**Tuning the minimum direct gap of NiO2 (P-3m1) by biaxial strain in the (0001) plane**

This search looks for the biaxial strain in the (0001) plane at which NiO2 (P-3m1) has a minimum direct gap of 1.789 eV, within 0.010 eV. Each run uses G0W0@PBE in VASP. The crystal structures were relaxed with PBE+D3(BJ) before these calculations. Runs are available only at -1.5, -0.75, 0, +0.75 and +1.5 %.

Starting at 0 %, the calculation gives 1.762 eV. This lies below the target. A single run cannot show the trend, so the next run is at −0.75 %. The result is 1.813 eV. No available setting reaches 1.789 eV within the tolerance. The bracketing neighbours are −0.75 % and 0 %. The closest result is 1.813 eV, from −0.75 %. A straight line through both results crosses the target at roughly −0.40 %.